Identification among films with (100) faces of a crystal with a given ionisation energy

This entry records the search for a crystal, among 14 films with (100) faces, with an ionisation energy of 5.95 eV, within 0.10 eV. The ionisation energy is calculated with PBE in VASP 6.6.1, one candidate at a time. The structural parameters on which these values rest were obtained in an earlier relaxation with PBEsol.

For each candidate, the band gap is available from earlier work and appears in the table below.

| candidate | crystal structure | film | band gap (eV) |
|---|---|---|---|
| Al6SbAs2P3(100) | C2 | 12.0 Å | 0.86 |
| Mg3H2Cl4(100) | – | 7 Å, Cl at the surface | 4.51 |
| HfO2(100) | Pca2_1 | 7.8 Å | 4.15 |
| ZnCl2(100) | Pna2_1 | 12.8 Å | 3.28 |
| Cd4HgTe5(100) | Imm2 | 9.2 Å | 1.27 |
| KLaC2O6(100) | Pmn2_1 | 10.2 Å | 3.53 |
| HfTiO4(100) | C2/m | 5.0 Å | 2.70 |
| ZrTiO4(100) | Pmn2_1 | 7.8 Å | 3.84 |
| LaGaO3(100) | Pnma | 8.3 Å | 2.69 |
| PdSeS(100) | Pca2_1 | 5.8 Å | 0.73 |
| Sc2GeS4(100) | I-4m2 | 7.8 Å | 0.65 |
| LiAgSe(100) | P2_1 | 12.3 Å | 1.35 |
| LaTaSi2O8(100) | I-4m2 | 10.3 Å | 3.07 |
| MgSiN2(100) | Pna2_1 | 13.2 Å | 2.25 |

Previous results for films with (100) faces suggest that the ionisation energy is mostly higher when the band gap is larger, and the candidates are chosen accordingly.

The search begins with PdSeS(100), for which the calculated ionisation energy is 5.32 eV. This lies below the target. With its larger band gap of 1.35 eV, LiAgSe(100) is calculated next and gives 4.93 eV. The result for LiAgSe(100) moved away from the target, contrary to the rule of thumb, which shows that the band gap alone does not decide the outcome. The search continues. With the value too low, LaGaO3(100) is chosen next for its larger band gap of 2.69 eV. The calculation returns 5.98 eV. This crystal therefore meets the target of 5.95 eV within the tolerance and is the one sought.